Share of Se replaced by S required for a given electronic permittivity in ZnSe (zinc blende)

Task: find the share of Se replaced by S at which ZnSe (zinc blende) has an electronic permittivity of 6.10 (tolerance 0.05). Calculations are run with PBEsol in VASP. No settings other than 25, 50, 75 and 100 % can be run.

Starting at 75 %, a value of 6.39 is found. Result too high. A second setting, 25 %, is tested to fix the direction. It gives 7.11. A straight line through the last two runs reaches the target at about 95 %. The nearest available setting, 100 %, gives 6.07. This is within the tolerance, and the search ends.

A record of all runs, in chronological order, is given below.

```
share replaced (%),electronic relative permittivity
75,6.39
25,7.11
100,6.07
```